Looking through crystals that contain aluminium for the right formation energy

The question was which of 11 crystals that contain aluminium had a formation energy of -0.6127 eV/atom, within 0.1000 eV/atom. We calculated the formation energy one candidate at a time, with RPBE in GPAW. Earlier calculations had already given us the volume per atom of all the candidates. They are listed here.

| candidate | structure | volume per atom (Å³) |
|---|---|---|
| AlRu | CsCl type | 13.828 |
| YAlO3 | R-3c | 10.654 |
| TiAlCoMo | F-43m | 14.862 |
| LaLuAl2O6 | Fm-3m | 10.922 |
| AlGa2BP4 | Pm | 18.990 |
| Al3InO6 | R3 | 10.009 |
| TaAl4W | P4/mmm | 16.307 |
| AlGa2SbP2 | P3m1 | 24.480 |
| AlCuIr | half-Heusler | 15.788 |
| Al5GaP6 | Pmm2 | 21.414 |
| Al2Cu | P4/mmm | 16.788 |

We relied on a trend from earlier results for crystals that contain aluminium: a larger volume per atom mostly came with a higher formation energy.

Our first calculation was for AlGa2SbP2 and gave a formation energy of -0.3232 eV/atom. The value was too high. Next came AlGa2BP4, a crystal with a smaller volume per atom (18.990 Å³), and it gave -0.2982 eV/atom. Against the rule, AlGa2BP4 ended up further from the target, a reminder that volume per atom was not everything. We carried on. Since the result was above the target, we moved to a smaller volume per atom and took Al2Cu (16.788 Å³), which gave -0.0207 eV/atom. The result for Al2Cu moved away from the target, against the rule of thumb, so volume per atom was not all that mattered. We went on with the search. To bring the value down, the next pick had a smaller volume per atom. It was TiAlCoMo, whose volume per atom was 14.862 Å³, and the result was -0.0346 eV/atom. With the result above the target, we chose AlRu, which had a smaller volume per atom at 13.828 Å³, and got -0.6231 eV/atom. That matched -0.6127 eV/atom, which made this the crystal we had been after.